I look for a defect formation energy of −2.83 eV, within 0.50 eV, among 15 point defects in crystals that contain oxygen. The calculations are done with PBE in VASP 6.6.1, one crystal at a time. Earlier calculations give me the outward shift of the neighbours for each candidate, as follows.

```
candidate  crystal structure                                               defect  mean outward shift of neighbours (Å)
SiGeO4              P2_12_12                         Si vacancy, cell of 23 atoms                                 0.120
ScGa3O6                P-3m1  O vacancy (next to 1 Ga and 3 Sc), cell of 29 atoms                                −0.112
YZnAsO                P4/nmm                          O vacancy, cell of 31 atoms                                 0.044
Ba2LaNbO6               C2/m                  La-on-Ba antisite, cell of 30 atoms                                −0.299
ScFeO3                   R3c                  Fe-on-Sc antisite, cell of 40 atoms                                −0.061
LaYAl2O6                 R32                   Y-on-Al antisite, cell of 40 atoms                                 0.202
Mg5Zn2O7                C2/m                         Zn vacancy, cell of 27 atoms                                 0.118
TiPbSO2                 P4mm                  Ti-on-Pb antisite, cell of 30 atoms                                −0.122
AlIn3O6                   R3    Al-on-In antisite (site 1 of 3), cell of 40 atoms                                −0.178
GaInO3                   R32                         Ga vacancy, cell of 39 atoms                                 0.200
BaSnO3      cubic perovskite                         Sn vacancy, cell of 39 atoms                                 0.116
ScFeBi2O6                 R3           Bi vacancy (site 1 of 2), cell of 29 atoms                                 0.203
MgAlInO4                 R3m                         In vacancy, cell of 27 atoms                                 0.224
CaCu2O3                 Pmmn                         Ca vacancy, cell of 23 atoms                                 0.157
TiSiN2O                   Cc  N vacancy (next to 2 Si and 1 Ti), cell of 29 atoms                                −0.111
```

Earlier results tell me that, for point defects in crystals that contain oxygen, the defect formation energy mostly follows the outward shift of the neighbours. This guides which candidate I try next. I start with the Ti-on-Pb antisite in TiPbSO2, whose defect formation energy comes out at −2.13 eV. That is too high, so I turn to a crystal with a smaller outward shift of the neighbours: the Al-on-In antisite in AlIn3O6, at −0.178 Å. It gives −3.00 eV. That meets the target −2.83 eV within the tolerance, so the search ends with this crystal.